Finding the biaxial strain in the (0001) plane that gives SiC (P6_3mc) a target mean nearest-neighbour distance

This workflow searches for the biaxial strain in the (0001) plane that brings the mean nearest-neighbour distance of SiC (P6_3mc) to 1.9051 Å (tolerance 0.0007 Å). Each run is a PBE calculation in Quantum ESPRESSO 7.5. Runs are possible at -1, 0, +1 and +2 % and at no other setting.

The search begins with a run at -1 %. The result is 1.8794 Å.

At this point the result is too low. It is known that stretching a crystal usually moves its atoms apart, so the search moves to +1 %, obtaining 1.9030 Å.

Since the value has moved towards the target but not reached it, +2 % is tried next, with a result of 1.9047 Å.

That is within the tolerance of the target value, and no further runs are needed.